# Finding the biaxial strain in its plane at which SnS2 (single layer) reaches a target ionisation energy

This section seeks the biaxial strain in its plane that brings the ionisation energy of SnS2 (single layer) to 6.87 eV, within 0.01 eV. The calculations are done with PBE in Quantum ESPRESSO. Only the settings 0, +0.75, +1.5 and +3 % were available for the runs.

With 0 % as the first setting, the result is 6.82 eV. Because the opening run already used the outermost setting and came out too low, the search could move in one direction only. The next run used +1.5 %, with the result 6.92 eV. From a straight line through the last two points, about +0.75 % should reach the target. Running at the nearest setting, +0.75 %, gives 6.87 eV. Here the tolerance is met, and the search stops after three runs in total.